A target elastic constant C13 among crystals of space group I-42d that contain sulfur

We have 9 crystals of space group I-42d that contain sulfur. We want one with an elastic constant C13 of 29.4 GPa, give or take 0.8 GPa. Each candidate is calculated in turn with PET-OMat-S in UPET 0.3.1. Earlier calculations give the formation energy of each candidate. The table lists these values.

<table>
<tr><th>candidate</th><th>formation energy (eV/atom)</th></tr>
<tr><td>MgHgS2</td><td>-0.77</td></tr>
<tr><td>CuInS2</td><td>-0.49</td></tr>
<tr><td>LiYS2</td><td>-1.68</td></tr>
<tr><td>LiGaS2</td><td>-1.04</td></tr>
<tr><td>Ga2SiS</td><td>-0.27</td></tr>
<tr><td>Hg2SeS</td><td>-0.16</td></tr>
<tr><td>LiInS2</td><td>-0.96</td></tr>
<tr><td>LiAlS2</td><td>-1.30</td></tr>
<tr><td>AgGaS2</td><td>-0.52</td></tr>
</table>

The trend holds within crystals of space group I-42d that contain sulfur. Earlier results link a higher formation energy to a higher elastic constant C13 in most cases. So the formation energy guides the choice. First candidate: LiInS2, with an elastic constant C13 of 31.3 GPa. The last result is too high. So the next candidate has a lower formation energy: LiGaS2, at -1.04 eV/atom. It gives 36.6 GPa. This goes against the rule of thumb: LiGaS2 lies further from the target. The formation energy alone does not decide the outcome. We go on. We are above the target. We pick a crystal with a lower formation energy. That is LiAlS2, with -1.30 eV/atom, and it gives 38.3 GPa. The rule of thumb does not hold for LiAlS2. Its result moved away from the target. Clearly, the formation energy is not the only factor. We are above the target. We pick a crystal with a lower formation energy. That is LiYS2, with -1.68 eV/atom, and it gives 28.8 GPa. The target was 29.4 GPa. This crystal meets it, so the search stops here.